This search goes through 12 crystals that contain aluminium looking for an effective electron mass of 0.25 mₑ, within 0.01 mₑ. We run mBJ in VASP 6.6.1 on one candidate at a time. The crystal structures were relaxed beforehand with PBE.

Earlier calculations already give the band gap of each candidate, listed below.

<table>
<tr><th>candidate</th><th>structure</th><th>band gap (eV)</th></tr>
<tr><td>Zn2Al3GaO8</td><td>Cm</td><td>3.8</td></tr>
<tr><td>AlInSbP</td><td>Cm</td><td>1.1</td></tr>
<tr><td>AlAuSe2</td><td>P6_3/mmc</td><td>1.8</td></tr>
<tr><td>InAlN2</td><td>R3m</td><td>1.3</td></tr>
<tr><td>ScAl2GaN4</td><td>Pm</td><td>4.2</td></tr>
<tr><td>Li2Al2TeSe3</td><td>C2</td><td>3.6</td></tr>
<tr><td>Al2GaIn2Sb5</td><td>Cm</td><td>0.8</td></tr>
<tr><td>ScAl3Ga4S12</td><td>R3</td><td>2.2</td></tr>
<tr><td>YAl2InN4</td><td>Pm</td><td>2.2</td></tr>
<tr><td>ScAl4GaIn2N8</td><td>Cm</td><td>2.9</td></tr>
<tr><td>AlGa2Cu3O6</td><td>C2/m</td><td>1.4</td></tr>
<tr><td>Al4Ga3InAs2P6</td><td>Cm</td><td>2.0</td></tr>
</table>

Previous calculations on crystals that contain aluminium show a pattern: where the band gap is larger, the effective electron mass is mostly larger as well. This steers our choice.

The first candidate is AlAuSe2, and it gives 0.19 mₑ. Since we fell short, the next candidate is ScAl3Ga4S12, whose band gap is larger at 2.2 eV. It comes out at 0.35 mₑ. Going by a linear estimate from the last two results, the target lies at a band gap of about 2.0 eV. The best match left is Al4Ga3InAs2P6 at 2.0 eV, giving 0.25 mₑ. That matches the target of 0.25 mₑ, so this crystal is our answer and the search is done.